The aim is to identify, among 14 crystals of space group P3m1, a crystal with a volume per atom within 0.500 Å³ of 25.806 Å³. The volume per atom is obtained with PBE+D3(BJ) in VASP 6.6.1 for a single candidate at a time. As a guide, the table below gives the mean atomic mass, which is known for every candidate:

```json
[
  {"candidate": "Si2GeC", "mean atomic mass (u)": 35.20},
  {"candidate": "VW3Se8", "mean atomic mass (u)": 102.85},
  {"candidate": "Pt4TeSe4S3", "mean atomic mass (u)": 110.00},
  {"candidate": "V2SeS3", "mean atomic mass (u)": 46.17},
  {"candidate": "ScBP2", "mean atomic mass (u)": 29.43},
  {"candidate": "NbMoSeS3", "mean atomic mass (u)": 60.67},
  {"candidate": "HgZnTe2", "mean atomic mass (u)": 130.29},
  {"candidate": "ScGaO3", "mean atomic mass (u)": 32.54},
  {"candidate": "Ga8P3N5", "mean atomic mass (u)": 45.05},
  {"candidate": "CuI", "mean atomic mass (u)": 95.22},
  {"candidate": "AlGaTl2Se3S", "mean atomic mass (u)": 96.80},
  {"candidate": "TaWSeS3", "mean atomic mass (u)": 89.99},
  {"candidate": "Hf2TiSe3S3", "mean atomic mass (u)": 81.99},
  {"candidate": "Ga3InSe4", "mean atomic mass (u)": 79.98}
]
```

Earlier results for crystals of space group P3m1 show that those with a higher mean atomic mass mostly have a larger volume per atom. This guides the choice of candidates. For V2SeS3, the first candidate, the calculation yields 16.902 Å³. Since the value is too low, AlGaTl2Se3S is calculated next, its mean atomic mass (96.80 u) being higher. The result is 26.336 Å³. The last two results, joined by a straight line, suggest a mean atomic mass of about 93.96 u. Among the candidates not yet calculated, CuI (95.22 u) is closest. It gives 25.472 Å³. This value agrees with the target of 25.806 Å³ within the tolerance, so this crystal is the one sought.